Which of 11 indium-doped crystals that contain oxygen reaches a change in volume per atom of 0.71 %, within 0.08 %? To answer this, I computed the change in volume per atom of one candidate at a time with CHGNet 0.3.0 in the chgnet package. The distance to the site's neighbours of every candidate is known from earlier calculations and is given in the following table.

| candidate | crystal structure | defect | mean distance to neighbours (Å) |
|---|---|---|---|
| BaTiO3 | Amm2 | In-doped, cell of 40 atoms | 2.1857 |
| FeBO3 | R-3c | In-doped, cell of 40 atoms | 2.1822 |
| CdSnO3 | R32 | In-doped, cell of 30 atoms | 2.2267 |
| Ba2TiSnO6 | Fm-3m | In-doped, cell of 40 atoms | 2.1816 |
| ZrTiPb2O6 | I4mm | In-doped, cell of 30 atoms | 2.2210 |
| ZrSn3O8 | Immm | In-doped, cell of 24 atoms | 2.1726 |
| Zr3GeO8 | I-42m | In-doped, cell of 24 atoms | 2.2795 |
| CdH2O2 | Cm | In-doped, cell of 30 atoms | 2.2220 |
| Ba2HfTiO6 | Fm-3m | In-doped, cell of 40 atoms | 2.1419 |
| LiOsO3 | R-3c | In-doped, cell of 40 atoms | 2.0861 |
| IrO2 | Pa-3 | In-doped, cell of 24 atoms | 2.1739 |

The choice of candidates was guided by earlier results for indium-doped crystals that contain oxygen, in which a larger distance to the site's neighbours was mostly accompanied by a smaller change in volume per atom.

I started the search with In-doped CdSnO3, whose change in volume per atom came out as 0.36 %. Since the result is below the target, the next candidate was In-doped ZrTiPb2O6, with a smaller distance to the site's neighbours of 2.2210 Å. This gave 0.66 %. With this result inside the tolerance, I identified this crystal as the one sought.